Among 10 crystals that contain phosphorus, I looked for one with a band gap of 1.57 eV to within 0.07 eV, running PBE in GPAW on one candidate after the other. The table below gives the known mean atomic mass of each candidate.

```
candidate   structure  mean atomic mass (u)
Cr2PI            Amm2                  65.5
AlGa2InP4        Aem2                  50.6
MgAuP            Pnma                  84.1
AlGa5As4P2         R3                  61.4
AlSb3As2P2       Pmm2                  75.5
Ga4As3P            Pc                  66.8
BaZrFe4P4        C2/m                  57.6
Nb6As5P            C2                  80.3
Ta2NbPO10          Pm                  46.1
KLi2PS4         I-42m                  26.5
```

In earlier results for crystals that contain phosphorus, the mean atomic mass and the band gap mostly move in opposite directions. A higher mean atomic mass therefore points to a smaller band gap, and that guides the choice.

Starting with KLi2PS4, the calculated band gap is 2.45 eV. The last result lies above the target. Going to a higher mean atomic mass, the choice is Ta2NbPO10 with 46.1 u, giving 1.81 eV. Drawing a straight line through the last two results gives a mean atomic mass of roughly 53.5 u. The closest remaining match is AlGa2InP4 at 50.6 u, with a result of 1.59 eV. That matches the target within the tolerance, so the search stops with this crystal.